We want to find the biaxial strain in the (001) plane at which CaSn3 (Cu3Au type) has a volume per atom of 25.65 Å³, within 0.03 Å³. The runs are done with LDA in SIESTA. Keep in mind that calculations are available only at -0.75, 0, +0.75 and +1.5 %, so the answer has to be one of these settings.

The calculation at 0 % comes out at 25.20 Å³. So far the result is too low. Recall that stretching a crystal usually gives it more volume. Following that, we try +1.5 % next and obtain 25.63 Å³. That is close enough to the target of 25.65 Å³, and the search ends after two runs.